Band gap across crystals that contain nitrogen: searching for a target value

We have 16 crystals that contain nitrogen and want the one whose band gap is 1.4 eV, give or take 0.1 eV. Each candidate is calculated separately with PBEsol+D3 in SIESTA 5.4.2. Before these calculations, the structures had been relaxed with a different method, PBEsol. The table below gives the known mean atomic mass of each candidate.

| candidate | structure | mean atomic mass (u) |
|---|---|---|
| La3Al3N2O6 | Cm | 44.41 |
| Al2GaN3 | Cm | 27.62 |
| GaAlN2 | P-4m2 | 31.18 |
| Ge3N4 | Fd-3m | 39.13 |
| SiGe5N8 | R-3m | 35.95 |
| Si3N4 | P31c | 20.04 |
| GaInN2 | P3m1 | 53.14 |
| LiPN2 | I-42d | 16.48 |
| InAlN2 | Pm | 42.45 |
| Al2GaIn2N5 | R3m | 42.34 |
| Ga5InN6 | R3 | 45.62 |
| GaIn3N4 | R3m | 58.78 |
| Al2GaP2N | Cm | 33.27 |
| AlB2N3 | I-4m2 | 15.10 |
| Sn3N4 | Fd-3m | 58.88 |
| Si3N4 | P6_3/m | 20.04 |

Earlier results for crystals that contain nitrogen show that those with a higher mean atomic mass mostly have a smaller band gap. That is a useful guide when choosing the next candidate.

The first candidate is InAlN2, and its band gap comes out at 1.7 eV. We are above the target, so I chose Ga5InN6, which has a higher mean atomic mass (45.62 u). The calculation gives 1.4 eV. So this crystal is the one, found after two runs.